The aim is to find the number of layers at which the band gap of GaSe (R3m) reaches 1.580 eV, within 0.050 eV. Calculations with r2SCAN+D3(BJ) in GPAW answer this. Each crystal structure had first been relaxed using PBE+D3(BJ). Only the settings 1, 2, 3 and 4 layers are accessible in the calculations.

The search begins at 1 layer, which gives 2.549 eV. The first run was made at an extreme setting. Its result was too high. This left only the settings on one side as candidates. The next choice was 2 layers, which gave 1.971 eV. The result moved toward the target without reaching it. A run further along, at 4 layers, gives 1.569 eV. This result lies within the tolerance, so the search ends here.